At what thickness of a film with (110) faces does HfAlPd (half-Heusler) get a mean nearest-neighbour distance of 2.5605 Å, within 0.0020 Å? Calculations with PBEsol in Quantum ESPRESSO answer that. Settings other than 4.3, 6.5, 8.7 and 10.9 Å could not be run, so only those values are covered.

First try: 4.3 Å, which gives 2.5427 Å.

With the first run at the end of the range already too low, the search could only move one way. Running 8.7 Å gave 2.5600 Å. With that, the target is met within tolerance and no further runs are needed.